Screening crystals of space group R3m that contain nitrogen by effective hole mass

We want to find, among 8 crystals of space group R3m that contain nitrogen, a crystal whose effective hole mass is 0.63 mₑ, allowing 0.01 mₑ. The effective hole mass is calculated for one candidate after another with r2SCAN+rVV10 in the unnamed code. For each candidate the band gap is known from earlier calculations, and the values are as follows.

| candidate | band gap (eV) |
|---|---|
| Lu3GaInN5 | 1.5 |
| Y2ScGaN4 | 0.9 |
| Sc3AlGaN5 | 1.1 |
| YSc3AlN5 | 0.4 |
| Sc3AlInN5 | 1.3 |
| BN | 4.6 |
| ZnSiN2 | 1.2 |
| Y3GaInN5 | 1.6 |

We are guided by earlier results for crystals of space group R3m that contain nitrogen, in which those with a larger band gap mostly show a larger effective hole mass.

1. First we calculate YSc3AlN5 and obtain 0.41 mₑ.
2. Too low. The next candidate, Y3GaInN5, has a larger band gap of 1.6 eV and gives 0.68 mₑ.
3. Treating the last two results as lying on a straight line, we expect the target near a band gap of 1.4 eV. We take Sc3AlInN5, whose band gap of 1.3 eV is closest, and get 0.63 mₑ.

This crystal satisfies the requirement, and we can stop after three runs.